Using VASP 6.6.1 with HLE16, candidates among 13 crystals that contain zinc are calculated one by one until one has a band gap of 4.43 eV, within 0.07 eV. Structures used here were first relaxed at the r2SCAN level. Candidates with their known mean atomic mass:

```
candidate,mean atomic mass (u)
Ba2ZnWO6 (Fm-3m),62
Zn3CdSeS3 (P3m1),60
Sr2ZnWO6 (I4/m),52
Mg3ZnS4 (P-43m),33
ZnTe (zinc blende),96
MgZn3SeS3 (P3m1),49
ZnSe (zinc blende),72
Zn4Sn4Sb2AsP5 (P1),76
Mg3ZnTe4 (P-43m),81
Ca2ZnWO6 (I4/m),43
ZnGeP2 (I-42d),50
Zn3HgSeS3 (P3m1),71
Mg3ZnSe4 (P-43m),57
```

Earlier results for crystals that contain zinc show that those with a higher mean atomic mass mostly have a smaller band gap. This guides the choice.

Starting with ZnSe, the band gap comes out at 2.62 eV. The result is below target. Next comes Ca2ZnWO6, whose mean atomic mass is lower at 43 u, and it gives 3.17 eV. The result lies below the target. The next candidate therefore has a lower mean atomic mass: Mg3ZnS4, at 33 u, which gives 4.47 eV. Close enough to 4.43 eV, so this crystal is the answer. Stopped after three runs.